A band gap of 1.626 eV is wanted, within 0.200 eV. The candidates are 13 crystals that contain silicon. Each is calculated in turn, with PBE+D3 in Quantum ESPRESSO. For the structures, an earlier relaxation with PBEsol was used.

The candidates are listed below, with their known mean atomic mass.

| candidate | mean atomic mass (u) |
|---|---|
| SiGeO4 (C2) | 27 |
| SiGeO4 (Cmmm) | 27 |
| Mg2SiO4 (Pbam) | 20 |
| SiSnC2 (Cm) | 43 |
| SiSn5C6 (P31m) | 58 |
| Si4GeC3 (Amm2) | 28 |
| In2SiGeO7 (Cm) | 40 |
| Si3SnC4 (Amm2) | 31 |
| Si2GeSnO8 (Pmmm) | 31 |
| Ga2CuSiN4 (P-6m2) | 36 |
| ZnCu2SiSe4 (I-4) | 67 |
| ZnCu2SiTe4 (I-4) | 91 |
| SiGeO4 (C222_1) | 27 |

Earlier results for crystals that contain silicon show that those with a higher mean atomic mass mostly have a smaller band gap. This is used to guide the choice.

The first candidate is Si2GeSnO8. Its band gap comes out as 2.344 eV. This is too high. So a crystal with a higher mean atomic mass is taken next: In2SiGeO7, with 40 u. It gives 2.571 eV. The result for In2SiGeO7 moved away from the target. This goes against the rule of thumb. So the mean atomic mass is not all that counts. The search is continued. Since the value is too high, we try SiSn5C6, which has a higher mean atomic mass of 58 u. Result: 1.542 eV. With this crystal, the search is complete after three runs.